At what biaxial strain in its plane does the film height of TiTeS (single layer) reach 3.051 Å, within 0.005 Å? Calculations with PBE+SOC in VASP were used to find out. Calculations are available only at the following settings: 0, +1, +2 and +3 %.

The first run, at 0 %, gives 3.119 Å.

The first run sat at one end of the available settings and its value came out too high. That leaves only the settings on one side, so the next run uses +1 %, which gives 3.084 Å.

From the last two runs, a linear estimate places the target at about +1.9 %. At +2 %, the closest available setting, the result is 3.050 Å.

This is within the tolerance of the target, so the search stops here after three runs.

The table below lists every run described above, in the order in which they were made.

```
strain (%)	height (Å)
0	3.119
1	3.084
2	3.050
```